### Finding a match in volume per atom among crystals of space group Imm2

The goal is to find, among 13 crystals of space group Imm2, a crystal whose volume per atom is 24.09 Å³ to within 0.90 Å³. The volume per atom was computed with SevenNet-0 in SevenNet, candidate by candidate.

For each candidate, the mean atomic mass is already available:

| candidate | mean atomic mass (u) |
|---|---|
| NbCrMoN3 | 47.1 |
| NbVAsP | 62.4 |
| Al2Ga3Sb4As | 82.5 |
| ScTa2GaO8 | 50.4 |
| ZrTi2SnO8 | 36.1 |
| ScPb2BiO6 | 76.4 |
| GaInCu2O4 | 47.0 |
| KYCuO3 | 39.9 |
| CsRbSiI5Br | 106.8 |
| HfTi2CN2 | 52.4 |
| LaYAl2O6 | 37.8 |
| AlBi3O6 | 75.0 |
| Ga2InSb3 | 103.3 |

The earlier results for crystals of space group Imm2 point to a trend: a higher mean atomic mass mostly goes along with a larger volume per atom. That's what guides the choice here.

1. I started with ScTa2GaO8, which gives 11.71 Å³.
2. That's below the target. Next is ScPb2BiO6, whose mean atomic mass is higher at 76.4 u, and it gives 15.07 Å³.
3. That's too low, so next is a crystal with a higher mean atomic mass: CsRbSiI5Br, at 106.8 u. It gives 42.24 Å³.
4. Drawing a straight line through the previous two points, the target should be near a mean atomic mass of 86.5 u. The nearest remaining candidate is Al2Ga3Sb4As, at 82.5 u, which gives 28.73 Å³.

After four runs, I have to report that the search came up empty. The results and the search rule both point to a mean atomic mass somewhere between 76.4 u and 82.5 u, and there's no untried candidate in that interval. Al2Ga3Sb4As's value of 28.73 Å³ was the nearest we got.